Among 11 crystals that contain germanium, which reaches a maximum zone-centre phonon frequency without LO shift of 990 cm⁻¹ to within 30 cm⁻¹? Unnamed-code calculations with PBE, one candidate at a time, will tell.

Earlier calculations give the following volumes per atom for the candidates.

```
candidate   structure  volume per atom (Å³)
Ge2Sn3C          P3m1                 25.28
Zr3GeO8        I4/mmm                 10.80
Si9Ge           I-4m2                 20.74
Ti2NiIrGe2     Pmn2_1                 14.86
Ni2SiGe        P2_1/m                 12.98
GeSnC14         P-4m2                  7.67
Y2SiGeO7           Cm                 13.90
GdNi2Ge2       I4/mmm                 16.52
GeSn             Pmma                 30.13
Ge5SnN8            Pm                 13.41
SiGe11           P3m1                 23.52
```

Earlier results for crystals that contain germanium show that those with a larger volume per atom mostly have a lower maximum zone-centre phonon frequency without LO shift. This guides the choice of candidates. Starting with GeSn, the maximum zone-centre phonon frequency without LO shift comes out at 219 cm⁻¹. The value falls short of the target, so the next candidate has a smaller volume per atom. Y2SiGeO7, at 13.90 Å³, gives 985 cm⁻¹. That is the crystal sought. Search complete after two runs.